Problem: which of 13 films that contain ruthenium has a work function of 4.94 eV, within 0.08 eV? We calculate the work function one candidate at a time, with PBEsol in Quantum ESPRESSO.

Earlier calculations give the mean nearest-neighbour distance of each candidate. The table below lists these values.

| candidate | crystal structure | film | mean nearest-neighbour distance (Å) |
|---|---|---|---|
| RhRu(001) | C2/m | 4.1 Å | 2.551 |
| YMgRu(010) | Cmcm | 4.5 Å | 2.726 |
| NbRuO4(100) | Cmmm | 13.0 Å | 1.942 |
| TiNbRu2(110) | P4/mmm | 8.6 Å | 2.602 |
| AlRu2W(110) | Heusler | 10.7 Å | 2.556 |
| IrRuO4(010) | – | 10 Å, O at the surface | 1.937 |
| YVRu2(110) | P4/mmm | 6.5 Å | 2.568 |
| HgRu2Si(110) | P4/mmm | 4.1 Å | 2.535 |
| RuO2(110) | Pa-3 | 3.4 Å | 1.878 |
| RuWO4(100) | Cmmm | 10.2 Å | 1.920 |
| NiRu(10-10) | R-3m | 5.2 Å | 2.468 |
| Ba2RuO4(001) | I4/mmm | 13.3 Å | 2.208 |
| Ru2P(010) | Pnma | 3.8 Å | 2.325 |

Among films that contain ruthenium, a larger mean nearest-neighbour distance mostly goes with a smaller work function. This is known from earlier results. It helps us choose the next candidate.

Step 1: calculate HgRu2Si(110). The result is 4.74 eV. The last result lies below the target. We pick NiRu(10-10), since its mean nearest-neighbour distance of 2.468 Å is smaller. Its result is 4.85 eV. From the last two points, a straight line predicts a mean nearest-neighbour distance of roughly 2.413 Å. The nearest remaining crystal is Ru2P(010), with 2.325 Å. It yields 4.87 eV. The tolerance is met. We have found the crystal after three runs.